A wanted minimum optical phonon frequency among crystals of space group P3m1

The search covers 9 crystals of space group P3m1 and looks for a minimum optical phonon frequency of 140.0 cm⁻¹ ± 4.0 cm⁻¹. Each candidate gets its own PET-OMat-S+D3(BJ) calculation in UPET.

Each candidate already has a calculated mean nearest-neighbour distance. The values are these:

```
candidate  mean nearest-neighbour distance (Å)
Cd3HgSeS3                               2.5558
Al2GaP2N                                2.1521
V2Sn2SeS7                               2.4772
GaIn3S4                                 2.4921
MgSnN2                                  2.0533
ZnSnS3                                  2.4462
MgGeN2                                  1.8802
Bi2TeSe                                 3.0158
GaInAsP                                 2.4367
```

The choice follows a trend seen in earlier results for crystals of space group P3m1. Those with a larger mean nearest-neighbour distance mostly have a lower minimum optical phonon frequency.

For MgSnN2, the first candidate, the calculation gives 127.2 cm⁻¹. Since the value is too low, we choose MgGeN2, whose mean nearest-neighbour distance is smaller at 1.8802 Å. Its result is 142.2 cm⁻¹. That is within the tolerance, so this crystal is the one sought. The search stops here.